This entry records a search over biaxial strain in the (100) plane for TaVO4 (Cmmm). The target is a strain normal to the plane of 0.33 %, within 0.04 %, and each run is a PBE calculation in VASP 6.6.1. The available runs cover -1, -0.5, +0.5 and +1 % and nothing in between.

Starting at +0.5 %, I obtain −0.18 %. At this point the value was too low, and it is known that a crystal that is stretched in a plane usually gets thinner across it. Following that, I tried −1 %, which gave 0.35 %. That is close enough, so no further runs were needed.